# Locating a chosen volume per atom within crystals that contain tin

Among 10 crystals that contain tin, I searched for one whose volume per atom equals 23.092 Å³ to within 0.500 Å³, using PBE calculations in CP2K, one candidate at a time. Each candidate's mean atomic mass is known in advance, as shown in the table below.

| candidate | structure | mean atomic mass (u) |
|---|---|---|
| ZrV2SnH2 | Pmm2 | 52.3 |
| ZrSiSnC | Pmm2 | 62.5 |
| Si5Ge2Sn5 | Pmm2 | 73.3 |
| SnSe2 | I-42d | 92.2 |
| Si2GeSn | Fmm2 | 61.9 |
| Si2Sn3C3 | Amm2 | 56.0 |
| SnO | rock salt | 67.4 |
| SiGe2SnN4 | I-4 | 43.5 |
| BaSrTiSnO6 | Pmmm | 48.8 |
| HfSnSe4 | I4_1/a | 102.2 |

In earlier results for crystals that contain tin, the ones whose mean atomic mass is higher mostly have a volume per atom that is larger. This trend, which I apply only within crystals that contain tin, guided the choice. The first candidate is ZrV2SnH2, whose volume per atom comes out as 12.677 Å³. To raise the result, I turned to Si5Ge2Sn5, which has a higher mean atomic mass of 73.3 u. Its result is 27.335 Å³. A straight line through the last two results puts the target at a mean atomic mass of about 67.2 u. Of the remaining candidates, SnO comes nearest (67.4 u), and it gives 17.080 Å³. I stopped the search at this point. The results and the search rule put the wanted mean atomic mass between 67.4 u and 73.3 u, but no untried candidate lies in this interval. Of the crystals I computed, Si5Ge2Sn5 came closest, at 27.335 Å³.